# Finding the strain along [001] under uniaxial stress at which MnNF (Pmn2_1) reaches a target uniaxial stress

At what strain along [001] under uniaxial stress does MnNF (Pmn2_1) reach a uniaxial stress of -1.05 GPa, within 0.20 GPa? Calculations with PBEsol in VASP can answer that, as follows. Only the following settings can be run: -2, -1, +1 and +2 %.

I started at -1 %, which gives -0.74 GPa. Here it helps to recall that more stretching needs more tensile stress. The value is currently too high, so the next run uses -2 % and gives -1.54 GPa. Between the neighbouring settings -2 % and -1 % the result passes through -1.05 GPa, but neither run lands within tolerance, so no setting qualifies. The nearest is -1 %, giving -0.74 GPa. A linear estimate between the two places the target near -1.4 %.